**Solving for thickness of a film with (110) faces at a prescribed band gap of MgO (rock salt)**

Question: at which thickness of a film with (110) faces does the band gap of MgO (rock salt) reach 1.27 eV, within 0.04 eV? Answered by calculations with PBE in Quantum ESPRESSO. Given: calculations can be carried out at 4.5, 10.5, 16.5 and 22.5 Å and at no intermediate or further setting.

At 22.5 Å, the first run gives 2.14 eV. Since the first run already sat at an end of the range and came out too high, every remaining candidate lies on one side of it. Next: 10.5 Å. Result: 2.05 eV.

Right direction, too short. Next run at 4.5 Å: 1.25 eV. This is close enough to the target, and the search ends here after three runs.